### Selection of a crystal with a target volume per atom from crystals that contain oxygen

From a set of 16 crystals that contain oxygen, a crystal with a volume per atom of 14.99 Å³, allowing a deviation of 0.30 Å³, is to be found. Each candidate is calculated individually in VASP 6.6.1 at the LDA level. Known values of the mean atomic mass for the candidates are collected in the table below.

<table>
<tr><th>candidate</th><th>mean atomic mass (u)</th></tr>
<tr><td>LaCuO2 (R-3m)</td><td>59</td></tr>
<tr><td>LuYAl2O6 (P-3m1)</td><td>41</td></tr>
<tr><td>Al3In2CuO8 (Cm)</td><td>36</td></tr>
<tr><td>YScAlInO6 (R3)</td><td>37</td></tr>
<tr><td>CdCuO2 (P3m1)</td><td>52</td></tr>
<tr><td>LaYO3 (P-3m1)</td><td>55</td></tr>
<tr><td>MgSnO2 (P4mm)</td><td>44</td></tr>
<tr><td>BaSrPb2O6 (P4/mmm)</td><td>74</td></tr>
<tr><td>GaPO4 (P3_121)</td><td>27</td></tr>
<tr><td>NaLaZr2O6 (Cm)</td><td>44</td></tr>
<tr><td>Cr3MoO12 (Cmmm)</td><td>28</td></tr>
<tr><td>Ti2RuWO8 (Cm)</td><td>42</td></tr>
<tr><td>NaLiTaVO6 (R3)</td><td>36</td></tr>
<tr><td>LaSbO4 (Cmc2_1)</td><td>54</td></tr>
<tr><td>Pb3AsPO8 (R3m)</td><td>66</td></tr>
<tr><td>Li3Ni2SbO6 (C2/m)</td><td>30</td></tr>
</table>

In earlier results for crystals that contain oxygen, the volume per atom is mostly larger when the mean atomic mass is higher. The selection of candidates is based on this.

The first candidate is NaLiTaVO6, for which a volume per atom of 10.24 Å³ is obtained.

This result is below the target, so a crystal with a higher mean atomic mass is taken next: Pb3AsPO8, whose mean atomic mass is 66 u. It gives 13.39 Å³.

The last result falls short of the target. A candidate with a higher mean atomic mass is therefore calculated: BaSrPb2O6 (74 u), which yields 14.99 Å³.

The target is thereby met within the tolerance, and this crystal is taken as the one looked for.